A scan over the biaxial strain in the (100) plane to reach a wanted density for LuYO3 (Pnma)

Our aim is a density of 7.72 g/cm³ for LuYO3 (Pnma), within 0.03 g/cm³. The setting to vary is the biaxial strain in the (100) plane, and each run is an r2SCAN calculation in VASP. Runs can be done at -1.5, 0, +1.5 and +3 %, but not at any setting in between or beyond.

The first run, at +1.5 %, gives 7.50 g/cm³. The value we have is too low, and we know that stretching a crystal usually lowers its density. That points us to -1.5 %. This run gives 7.80 g/cm³.

A linear estimate from the last two runs points to about -0.7 %. We use 0 %, the nearest setting we can run, and obtain 7.65 g/cm³. No setting hits the target. The target of 7.72 g/cm³ lies between the results for -1.5 % and 0 %, which are neighbouring settings, but neither is close enough. The nearest is 0 % with 7.65 g/cm³. A straight line between the two results reaches the target at about -0.7 %.

For reference, here are all the runs in the order they were carried out.

\begin{tabular}{lr}
\hline
strain (\%) & density (g/cm³) \\
\hline
1.5 & 7.50 \\
-1.5 & 7.80 \\
0 & 7.65 \\
\hline
\end{tabular}